We sought the biaxial strain in the (010) plane at which the strain normal to the plane of Ti2NiPtSi2 (Pmn2_1) reaches 1.29 % within 0.10 %, using PBEsol calculations in Quantum ESPRESSO. Calculations are available only at the following settings: -1.5, -0.75, +0.75 and +1.5 %.

The search started at -0.75 % with a result of 0.66 %. It is known that a crystal that is stretched in a plane usually gets thinner across it. As the value so far was too low, the search moved to -1.5 %, where the result was 1.32 %.

The result is within the tolerance, so no further runs were required. Interpolated between the runs, exactly 1.29 % would be attained at roughly -1.466 %.